At which strain along [100] under uniaxial stress does the volume per atom of Si3Ge (Cm) reach 21.00 Å³, within 0.02 Å³? Calculations with MACE-MPA-0 in MACE 0.3.16 answer this. Calculations are available only at the following settings: -1.5, -0.75, 0, +0.75 and +1.5 %.

A first run at 0 % yields 21.08 Å³. The value so far is too high. Since stretching a crystal usually gives it more volume, the next setting should lie on the side this indicates, so we try -0.75 %. It gives 21.00 Å³. With this, the target of 21.00 Å³ is met within the tolerance, and the search is complete.